# GeC (single layer): setting the band gap by changing the share of Ge replaced by Sn

The target is a band gap of 1.19 eV for GeC (single layer), with a tolerance of 0.05 eV. The share of Ge replaced by Sn is varied, and each setting is calculated with PBE in CP2K. Only the values 0, 25, 50, 75 and 100 % can be sampled in the calculations.

The search begins at 25 %, which gives 2.06 eV.

Too high so far. To find the direction, a second run is made at 0 %, giving 2.09 eV.

The value moved away from the target. The next run goes the other way, to 50 %. It gives 1.73 eV.

The last change helped but fell short. At 75 %, further along, the result is 1.35 eV.

The direction was right, but the step was too small. A run further on, at 100 %, gives 1.16 eV.

The value is within the tolerance. No further runs are needed. The search took five runs.

Between the runs, an interpolation puts the exact value of 1.19 eV at about 96.1 %.